# The density of crystals of space group Imma and the choice of a crystal

The question is which of 12 crystals of space group Imma has a density of 6.2 g/cm³, within 0.2 g/cm³. The density is calculated with MACE-MPA-0 in MACE 0.3.16, one candidate at a time. Already known for each candidate is the mean atomic mass, listed as follows.

| candidate | mean atomic mass (u) |
|---|---|
| WMoO6 | 47.0 |
| Sr2ZrHfP4 | 71.1 |
| Cd3SiO | 76.3 |
| BaSnS3 | 70.4 |
| ZrVMn | 65.7 |
| ScGaN2 | 35.7 |
| LiGaO2 | 27.2 |
| HfSnO4 | 60.2 |
| W2Si3Ge | 87.4 |
| MgSn2O4 | 46.5 |
| ScAl2InN4 | 33.7 |
| WMoN | 97.9 |

For crystals of space group Imma, earlier results show that a higher mean atomic mass mostly goes with a higher density, and this guides the choice.

The first candidate is W2Si3Ge, with a density of 10.4 g/cm³. Too high. Moving to a lower mean atomic mass, the next candidate is WMoO6 (47.0 u), which gives 5.4 g/cm³. Drawn through the last two results, a straight line meets the target at a mean atomic mass of about 53.5 u. Nearest among those left is HfSnO4, at 60.2 u. It yields 6.3 g/cm³. With this value inside the tolerance, the search is complete after three runs.